Selection of a crystal with a target Debye temperature from crystals of three elements

Among 8 crystals of three elements, the one with a Debye temperature of 242 K, within 9 K, is sought. The Debye temperature is calculated with PET-OMat-S in UPET for one candidate at a time.

The following table lists the mean nearest-neighbour distance of every candidate, as known from earlier calculations.

<table>
<tr><th>candidate</th><th>structure</th><th>mean nearest-neighbour distance (Å)</th></tr>
<tr><td>TaSiC2</td><td>Pm</td><td>1.9511</td></tr>
<tr><td>In2CoAu</td><td>Cmmm</td><td>2.7556</td></tr>
<tr><td>InCuPd2</td><td>I4/mmm</td><td>2.7622</td></tr>
<tr><td>Zn4Al5Au</td><td>Cm</td><td>2.6202</td></tr>
<tr><td>AlRh2Ir</td><td>P4/mmm</td><td>2.6473</td></tr>
<tr><td>HgCdSe2</td><td>P3m1</td><td>2.6980</td></tr>
<tr><td>Al3Ni4Ge</td><td>Im-3m</td><td>2.5055</td></tr>
<tr><td>WSnS4</td><td>Imma</td><td>2.4513</td></tr>
</table>

In earlier results for crystals of three elements, the Debye temperature is mostly lower when the mean nearest-neighbour distance is larger. The selection of candidates is based on this.

The calculation of TaSiC2 is carried out first and gives 439 K.

A larger mean nearest-neighbour distance is sought in the next candidate because the last result lies above the target. This leads to WSnS4, with 2.4513 Å, which gives 246 K.

The target is met by WSnS4, with a value of 246 K. The search required two runs.